A search by volume per atom among crystals of three elements

Target: a volume per atom of 8.69 Å³, within 0.70 Å³. Candidates: 12 crystals of three elements. Method: LDA in CP2K, one calculation at a time. The table gives the mean atomic mass, known for all candidates.

```
candidate         mean atomic mass (u)
CuBiSe2 (R3m)                   107.62
V2GeC (P6_3/mmc)                 46.63
PbSnS2 (Pmm2)                    97.51
Bi2Te2Se (C2/m)                 150.43
GeSnTe2 (P4/mmm)                111.63
Cd6SeS5 (P3m1)                   76.14
VSnS4 (P-3m1)                    49.65
BAsC2 (Pmm2)                     27.44
BiOF (P4/nmm)                    81.33
LaCo2B2 (I4/mmm)                 55.68
VSbSe4 (P2/m)                    81.43
LaAlGe (P-6m2)                   79.51
```

For crystals of three elements, a higher mean atomic mass mostly goes with a larger volume per atom. We use this to pick the next candidate. First candidate: V2GeC, giving 11.27 Å³. The result is above the target. So the next pick is BAsC2, with a lower mean atomic mass of 27.44 u. It gives 8.90 Å³. This crystal matches the target 8.69 Å³. The search stops after two runs.